Which biaxial strain in the (001) plane gives Na2Te (antifluorite) a density of 2.917 g/cm³, to within 0.004 g/cm³? This is determined by calculations with PBE in Quantum ESPRESSO 7.5. Only the settings -2.4, -1.6, -0.8 and 0 % are available for runs.

The first run, at -2.4 %, gives 3.005 g/cm³. Value too high. The correction follows from the fact that stretching a crystal usually lowers its density, so -1.6 % is run next and gives 2.975 g/cm³.

From the last two runs, a linear estimate gives roughly -0.05 %. The closest setting that can be used is 0 %. It yields 2.916 g/cm³. That meets the target of 2.917 g/cm³. Search complete.